LaTaO4 (Cmc2_1): adjusting the strain along [100] under uniaxial stress to match a given band gap

In this exercise we ask at which strain along [100] under uniaxial stress the band gap of LaTaO4 (Cmc2_1) reaches 4.032 eV, within 0.030 eV. We answer it with r2SCAN calculations in VASP 6.6.1. Keep in mind that results can be obtained for -3, -1.5, 0, +1.5 and +3 % only, so those are the settings we can check.

Run one is at +1.5 % and yields 3.676 eV. Since the result is too low and one point says nothing about the trend, we also try -1.5 %. This gives 4.050 eV. This meets the target of 4.032 eV within the tolerance, which took two runs in all. An interpolation between the runs shows that exactly 4.032 eV would come at about -1.36 %.